## Crystals of three elements: selection of a crystal with a given minimum direct gap

The aim is to identify which of 12 crystals of three elements has a minimum direct gap of 4.707 eV, within 0.100 eV. The minimum direct gap is calculated for one candidate at a time with HSE06@PBE in GPAW. The geometries were taken from an earlier relaxation with PBE+D3(BJ). For guidance, the mean atomic mass of every candidate, known in advance, is tabulated below.

```
candidate         mean atomic mass (u)
As4Se3S3 (Cm)                    63.28
CdSnO2 (P2_1/m)                  65.78
ZnPbTe2 (P-6m2)                 131.94
LiH2N (I-4)                       5.74
P4S3O3 (C2)                      26.81
In4Se3S (Pmn2_1)                 91.03
HfBr2F2 (Cmmm)                   75.26
LiBiBr4 (C2/m)                   89.26
Al4PN3 (P-6m2)                   22.62
Li2TeO3 (C2/c)                   31.58
AlAgCl4 (C2/m)                   46.11
Zn2PI (P3m1)                     72.16
```

Among crystals of three elements, a higher mean atomic mass has mostly been found together with a smaller minimum direct gap in earlier results, and the search is guided accordingly.

Starting with Li2TeO3, a value of 4.837 eV was obtained. As the last result is too high, As4Se3S3, with a higher mean atomic mass (63.28 u), was calculated next and gave 1.327 eV. As the last result is too low, AlAgCl4, with a lower mean atomic mass (46.11 u), was calculated next and gave 4.713 eV. This crystal reproduces 4.707 eV within the tolerance and is therefore the one that was looked for.